Tuning the band gap of SnO2 (rutile) by share of Sn replaced by Ge

The question is which share of Sn replaced by Ge gives SnO2 (rutile) a band gap of 1.145 eV, allowing a deviation of 0.020 eV. I answer it with CP2K, at the LDA level. I can only run calculations at the following settings: 0, 25, 50, 75 and 100 %.

The first run, at 50 %, gives 1.324 eV. The value is above the target. A single run does not tell me the direction, so I try 0 % next and get 1.079 eV. On a straight line through the last two runs the target lies at about 13 %, so I go to 25 %, the nearest setting on offer. It gives 1.133 eV. This meets the target of 1.145 eV within the tolerance, so no further run is needed.